Goal: a lattice parameter a of 4.953 Å (tolerance 0.070 Å) for LiF (rock salt), by adjusting the share of Li replaced by K. Method: r2SCAN in VASP 6.6.1. Calculations can be carried out at 0, 25, 50, 75 and 100 % and at no other setting.

I began with a run at 100 %, which gave 5.318 Å.

I started at the end of the available range and got a value that was too high. That leaves only the settings on one side, and I continued with 50 %, which gave 4.940 Å. The result lies within the tolerance of the target, so no further runs are needed.